The question now is which of 15 films with (010) faces that contain silicon has a work function of 4.87 eV, to within 0.04 eV. I calculate the work function with r2SCAN in the unnamed code, one candidate at a time.

I start from the mean nearest-neighbour distance of the candidates, which is known from earlier calculations:

| candidate | crystal structure | film | mean nearest-neighbour distance (Å) |
|---|---|---|---|
| TiTaSi4(010) | Amm2 | 5.3 Å | 2.48 |
| WMoSi3Ge(010) | Amm2 | 6.8 Å | 2.54 |
| TiNbSi4(010) | Amm2 | 7.0 Å | 2.46 |
| NiPt3Si4(010) | P2_1/m | 8.8 Å | 2.33 |
| TiPtSi2(010) | Pmc2_1 | 9.4 Å | 2.40 |
| TiSiGe(010) | Fdd2 | 4.3 Å | 2.48 |
| Ti2SiGe(010) | C2/m | 3.6 Å | 2.61 |
| TaWSi4(010) | Cmmm | 15.9 Å | 2.57 |
| CoCuSi2(010) | – | 11 Å, Cu at the surface | 2.28 |
| NiPt5SiGe3(010) | Amm2 | 6.9 Å | 2.41 |
| PdPtSiGe(010) | Pmc2_1 | 18.3 Å | 2.44 |
| W3MoSi8(010) | Cmmm | 11.8 Å | 2.54 |
| TiPdSi2(010) | Pmc2_1 | 14.3 Å | 2.43 |
| NiPdSi2(010) | Pmn2_1 | 16.1 Å | 2.33 |
| TiPtSi(010) | Pnma | 5.7 Å | 2.44 |

Within films with (010) faces that contain silicon, earlier results point to a trend: the mean nearest-neighbour distance and the work function mostly move in opposite directions. I choose the next candidate with this in mind.

To begin, I calculate NiPt3Si4(010) and obtain a work function of 4.97 eV.

That is too high, so I turn to a crystal with a larger mean nearest-neighbour distance: TiPtSi2(010), at 2.40 Å. It gives 4.85 eV.

That is within the tolerance, so this is the crystal I was looking for.